The aim is to find, among 12 crystals that contain lithium, a crystal with a formation energy of -2.6752 eV/atom, to within 0.0900 eV/atom. Each candidate is calculated in turn with PBEsol in VASP 6.6.1. The table below lists the volume per atom of every candidate, taken from earlier calculations.

```
candidate,volume per atom (Å³)
LiGaF4 (P-43m),12.57
Li3TlTeSe2 (P4/mmm),25.91
LiZnPTe2Se2 (C2),27.08
LiAl2Pt (Heusler),13.75
Li2BiAsO6 (P4/m),11.09
LiCuBr2 (Pmn2_1),23.03
LiBiSe2 (P4mm),24.32
LiTlCuAu (F-43m),15.87
Cs2K3LiTeO2 (P-4m2),31.91
LiMgPO4 (Pnma),9.99
LiGaSeS (I2_12_12_1),21.26
CaLi2PbO4 (I-42m),12.26
```

Earlier results for crystals that contain lithium show that those with a larger volume per atom mostly have a higher formation energy. I use this to guide the choice.

1. My first run is for LiTlCuAu. The formation energy is -0.1700 eV/atom.
2. Above the target, so the next candidate should have a smaller volume per atom. LiMgPO4, at 9.99 Å³, gives -2.6573 eV/atom.

The result is close enough to -2.6752 eV/atom. I take this crystal as the answer.